Among 11 crystals that contain arsenic, we look for one whose band gap equals 3.71 eV to within 0.20 eV. The band gap is calculated with PBE0 in VASP, one candidate after another. The crystal structures used here had been relaxed beforehand with PBEsol. To steer the search we use the mean atomic mass, which is already known for every candidate, as shown in the table below.

```
candidate          mean atomic mass (u)
GaIn5As2N4 (P31m)                  70.8
LuAsO4 (I4_1/amd)                  52.3
Na3AsS3 (R3c)                      34.3
GaBAsN (Cm)                        42.4
Y2VAsO8 (I-4m2)                    36.0
Ga2AsP (P-4m2)                     61.3
Ce2AsN (P3m1)                      92.3
Mg3ZnSi4As8 (P1)                   53.1
AlGaIn2As4 (Pmm2)                  78.3
Y2AsN (P3m1)                       66.7
In3SbAs2 (Cmc2_1)                 102.7
```

For crystals that contain arsenic, earlier results suggest that the mean atomic mass and the band gap tend to move in opposite directions: a higher mean atomic mass mostly comes with a smaller band gap. This helps us choose among the candidates. Beginning with Ce2AsN, we find a band gap of 1.74 eV. Since the value is too low, the search turns to a lower mean atomic mass, choosing GaIn5As2N4 (70.8 u). It gives 0.57 eV. The result for GaIn5As2N4 moved away from the target, against the rule of thumb, so the mean atomic mass is evidently not all that counts. We nevertheless continue the search. To raise the result, a candidate with a lower mean atomic mass is selected: Na3AsS3 (34.3 u), giving 3.80 eV. The result lies close enough to the target of 3.71 eV, and this crystal is therefore the one sought.